Tuning the density of Ta4Nb2N3 (Cm) by biaxial strain in the (001) plane

The aim is to find the biaxial strain in the (001) plane at which the density of Ta4Nb2N3 (Cm) reaches 12.823 g/cm³, within 0.020 g/cm³. This is determined from r2SCAN calculations in VASP. No runs can be made at settings other than -1, 0, +1 and +2 %.

At 0 %, the first calculation gives 13.127 g/cm³. So far the result is too high. It is known that stretching a crystal usually lowers its density. This points to +1 % as the next setting, and it gives 12.976 g/cm³. Fitting a straight line to the last two results puts the target near +2.0 %. The run is made at +2 %, the nearest available setting, giving 12.821 g/cm³. The result lies close enough to the target of 12.823 g/cm³, so no further run is needed.